## SrBiAsO6 (P312): the biaxial strain in the (0001) plane required for a given strain normal to the plane

The question was at which biaxial strain in the (0001) plane the strain normal to the plane of SrBiAsO6 (P312) reaches -1.16 %, within 0.20 %. It was answered by calculations with r2SCAN+D3(BJ) in the unnamed plane-wave code. No runs can be made at settings other than -2.4, -1.2, +1.2 and +2.4 %.

First, a run at -1.2 % was made, giving 1.19 %.

The run so far gave a value that is too high, and a crystal that is stretched in a plane usually gets thinner across it. This points towards +2.4 %, which was run next and gave -2.26 %.

The last two runs, joined by a straight line, reach the target at about +1.3 %. The run at +1.2 %, the nearest available setting, gave -1.15 %.

With this result the target of -1.16 % is reached within the tolerance, and the search was ended after three runs.